The question is which of 17 crystals that contain oxygen has a density of 6.5 g/cm³, within 0.1 g/cm³. The density is calculated with BLYP in Quantum ESPRESSO, one candidate at a time.

For every candidate, the mean atomic mass is known in advance:

| candidate | mean atomic mass (u) |
|---|---|
| ZnO (wurtzite) | 40.7 |
| Mg2HfTiO6 (Fm-3m) | 37.1 |
| TiGeO4 (Cmmm) | 30.7 |
| YCuO2 (P6_3/mmc) | 46.1 |
| LaNbSiGeO8 (I-4m2) | 38.4 |
| Al2O3 (R-3c) | 20.4 |
| YNbO4 (P-4m2) | 41.0 |
| BaSrHf2O6 (I-42m) | 67.8 |
| BaSrZrHfO6 (I-4) | 59.1 |
| HfSiO4 (Cmmm) | 45.1 |
| ZnO (P4_2/mnm) | 40.7 |
| ZrSiO4 (Cmmm) | 30.6 |
| ZnO (zinc blende) | 40.7 |
| LaNbSi2O8 (I-4m2) | 34.7 |
| SiGeO4 (Cmmm) | 27.5 |
| ScNbO4 (P2/c) | 33.6 |
| GaInCu2O4 (P-3m1) | 47.0 |

For crystals that contain oxygen, earlier results show a higher density mostly in those with a higher mean atomic mass. The search follows this.

I started with ZnO (wurtzite). Its density comes out as 5.3 g/cm³.

Too low. I moved to a higher mean atomic mass with BaSrZrHfO6 (59.1 u), which gives 6.5 g/cm³.

This is the crystal in question. The search is finished after two runs.